Exercise: the biaxial strain in the (001) plane that gives CdGeP2 (I-42d) a chosen volume per atom

Find the biaxial strain in the (001) plane at which CdGeP2 (I-42d) has a volume per atom of 22.45 Å³, within 0.03 Å³. The runs use PBEsol in GPAW. The available settings are limited to 0, +1.5, +3 and +4.5 %.

Run 1, at 0 %, gives 22.17 Å³. The value is too low. We know that stretching a crystal usually gives it more volume, so +3 % is the setting to try, and it yields 22.66 Å³. A linear estimate gives about +1.7 %. The nearest setting that can be run is +1.5 %. It gives 22.43 Å³. This matches 22.45 Å³ within the tolerance, which ends the search.